Screening crystals of space group Pmmm for a specified density

The target is a density of 10.4 g/cm³, within 0.2 g/cm³, among 13 crystals of space group Pmmm. Calculations with vdW-DF-cx in SIESTA were done for one candidate at a time. The mean atomic mass of each candidate is already known and is listed in the table below.

```
candidate	mean atomic mass (u)
Co2NiPt	93
MnFeCoPd	69
Hf2TaNbSi4	93
FeNiPdPt	104
InCuAgIr	120
Fe2NiPt	91
FeCoPdRh	81
ZrHf2NbSi4	82
Mn2NiPt	91
NiPdPtRu	115
MnNiPdPt	104
Si3GeO8	24
Zn2NiCu	63
```

Previous results indicate that, for crystals of space group Pmmm, those with a higher mean atomic mass tend to have a higher density as well. I used this to select the candidates.

The search started with Mn2NiPt, giving a density of 11.3 g/cm³. Since the result is too high, I moved to FeCoPdRh, whose mean atomic mass is lower at 81 u, and this gives 10.5 g/cm³. This is close enough to 10.4 g/cm³ to meet the tolerance, so this crystal is the one that was wanted.